## Finding the biaxial strain in the (001) plane that gives Ba2SrTi3O9 (Cmmm) a chosen strain normal to the plane

The aim here is a strain normal to the plane of −0.629 % for Ba2SrTi3O9 (Cmmm), to within 0.100 %, by adjusting the biaxial strain in the (001) plane. Each trial is a calculation with PBEsol in VASP. The calculations can only be carried out at a fixed set of settings, namely -2, -1, +1 and +2 %.

The first run, at −2 %, gives 1.411 %. The value so far is too high. Since a crystal that is stretched in a plane usually gets thinner across it, the next setting to try is −1 %, on the side this points to. It gives 0.686 %. A straight line through the last two runs reaches the target at about +0.8 %. The nearest available setting is +1 %, which gives −0.644 %. With this, the target of −0.629 % is met within the tolerance, and no further runs are needed.